Finding the pressure that gives Si (diamond) a chosen volume per atom

Which pressure gives Si (diamond) a volume per atom of 19.86 Å³, within 0.03 Å³? To find out, we calculate the volume per atom with rSCAN in VASP at several settings. The choice is restricted to 0, 1, 2 and 3 GPa, since these are the only settings at which a run can be made.

Starting at 0 GPa, we find 20.07 Å³. So far the value is too high. Physics gives a clear hint here: pressure lowers the volume per atom. Following that hint, we move to 2 GPa and obtain 19.68 Å³.

Drawing a straight line through the last two results, we expect the target at roughly 1.1 GPa. We run at 1 GPa, the closest available setting, and obtain 19.87 Å³. This meets the tolerance, and no further runs are needed.